From a set of 11 crystals of four elements, a crystal with a minimum direct gap of 1.961 eV is sought, with a tolerance of 0.200 eV. The minimum direct gap is computed for one candidate at a time using HSE06@PBE in GPAW 26.7.0. The geometries were taken from an earlier relaxation carried out with PBE.

Each candidate is listed below together with its mean atomic mass, which is already known.

```
candidate   structure  mean atomic mass (u)
K2HgSiSe4         I-4                 77.84
KTaSO2           P4mm                 56.82
KLaZr2O6         Pmm2                 45.64
Ga3InAsP3          Cm                 61.48
Al4Ga3As6P         Cm                 56.97
SnPbTeSe          R3m                133.12
Sr2NbInO6       Fm-3m                 47.90
Hf2SiGeO8        Cmmm                 48.81
CaZr2PbO6        Pmm2                 52.57
HgSnPb4S6       P-3m1                111.70
HfSiGeSe6          P2                 83.67
```

The selection of candidates is guided by earlier results for crystals of four elements, in which a higher mean atomic mass mostly goes with a smaller minimum direct gap.

The first candidate is Ga3InAsP3, whose minimum direct gap comes out as 1.462 eV. As the result is too low, a candidate with a lower mean atomic mass is taken next. For CaZr2PbO6 (52.57 u), the calculation gives 4.656 eV. A straight line through the last two results places the target at a mean atomic mass of about 60.09 u. Of the remaining candidates, Al4Ga3As6P comes closest, at 56.97 u, and gives 1.928 eV. This is the crystal that was sought, and the search concludes here.